### BaSb2O6 (P-31m): setting the density by biaxial strain in the (0001) plane

For BaSb2O6 (P-31m), the question is which biaxial strain in the (0001) plane gives a density of 5.42 g/cm³, to within 0.01 g/cm³. It is answered with SevenNet-0 calculations in SevenNet 0.13.0. Runs can be performed only at -0.8, 0, +0.8 and +1.6 %.

First run: 5.33 g/cm³ at +0.8 %.

Current value: too low. As stretching a crystal usually lowers its density, the search turns to -0.8 %, which returns 5.42 g/cm³. The result is close enough to the target, and no further runs are needed.